# Search among point defects in crystals that contain zirconium by change in volume per atom

Using the unnamed code and PBE+D3(BJ), the change in volume per atom of 12 point defects in crystals that contain zirconium is calculated one candidate at a time until a value of 0.501 % within 0.090 % is found.

Earlier calculations give the distance to the site's neighbours of every candidate, as listed in the following table.

| candidate | crystal structure | defect | mean distance to neighbours (Å) |
|---|---|---|---|
| Zr2Hf3Se10 | P-3m1 | Te-doped, cell of 45 atoms | 2.8697 |
| ZrSeS | C2/m | Br-doped, cell of 36 atoms | 2.8145 |
| Zr2TeS3 | P3m1 | 8.33% P, +3% biaxial strain in the (0001) plane | 2.4756 |
| Zr3Se4S2 | R3 | Br-doped, cell of 36 atoms | 2.8194 |
| ZrHf2Se6 | C2/m | Te-doped, cell of 54 atoms | 2.8664 |
| ZrSnSe4 | P-3m1 | 25% In | 2.7678 |
| ZrS2 | CdI2 type | As-doped, cell of 27 atoms | 2.6964 |
| ZrTiSe2S2 | P3m1 | 12.5% As | 2.6088 |
| Zr2Sn2Se5S3 | Cm | P-doped, cell of 24 atoms | 2.5975 |
| ZrHf2Se5S | P3m1 | Sc-doped, cell of 63 atoms | 2.6848 |
| ZrMoS4 | P-6m2 | P-doped, −1.6% biaxial strain in the (0001) plane, cell of 24 atoms | 2.5934 |
| Zr2TeSe2S | P3m1 | Bi-doped, cell of 48 atoms | 3.2654 |

Earlier results for point defects in crystals that contain zirconium show that those with a larger distance to the site's neighbours mostly have a larger change in volume per atom. For point defects in crystals that contain zirconium, this is used to guide the choice.

The change in volume per atom of P-doped ZrMoS4, taken first, comes out as -0.149 %.

As the last value lies below the target, ZrSnSe4 with 25% In, with a larger distance to the site's neighbours of 2.7678 Å, follows. It yields -0.487 %.

The result for ZrSnSe4 with 25% In moved away from the target, against the rule of thumb, so the distance to the site's neighbours is not all that counts. The search is continued. With the result too low, Te-doped Zr2Hf3Se10 is calculated next, as its distance to the site's neighbours of 2.8697 Å is larger. The value obtained is 0.751 %.

A linear estimate from the last two results places the target at a distance to the site's neighbours near 2.8491 Å. The closest remaining candidate is Te-doped ZrHf2Se6, at 2.8664 Å, which yields 0.699 %.

With the result too high, Br-doped Zr3Se4S2 is calculated next, as its distance to the site's neighbours of 2.8194 Å is smaller. The value obtained is 0.472 %.

The target of 0.501 % is met, so this is the crystal that was looked for.